**K2SeBr3Cl3 (R-3m): lattice parameter a as a function of share of K replaced by Rb**

Calculations with r2SCAN+D3(BJ), performed in VASP, were used to establish at which share of K replaced by Rb the lattice parameter a of K2SeBr3Cl3 (R-3m) came to 7.22 Å within a tolerance of 0.01 Å. Only the settings 0, 25, 50, 75 and 100 % were accessible to the calculations.

The first run, at 100 %, gave 7.26 Å.
Because the opening run sat at an extreme of the range and its result exceeded the target, the search continued from the one side left open. Setting 75 % was tried next and yielded 7.25 Å.
Since the last step had not gone far enough, the next run was made beyond it, at 25 %, yielding 7.18 Å.
A straight line through the last two results reached the target at about 54 %. The nearest available setting was 50 %, which gave 7.22 Å.
The value was within the tolerance, so the search concluded after four runs.